### Finding the pressure that gives Rh (fcc) a chosen mean nearest-neighbour distance

At which pressure does the mean nearest-neighbour distance of Rh (fcc) come to 2.702 Å, within 0.001 Å? The following runs with r2SCAN in GPAW 26.7.0 settle this. In this workflow the setting can take the values 0, 2.5, 5, 7.5 and 10 GPa and nothing in between.

A first run at 2.5 GPa yields 2.694 Å.

So far the result is too low, and pressure usually brings the atoms closer together. The search therefore moves to 0 GPa, on the side that corrects this, and obtains 2.702 Å.

That is close enough to 2.702 Å to fall within the tolerance, and the search stops after two runs.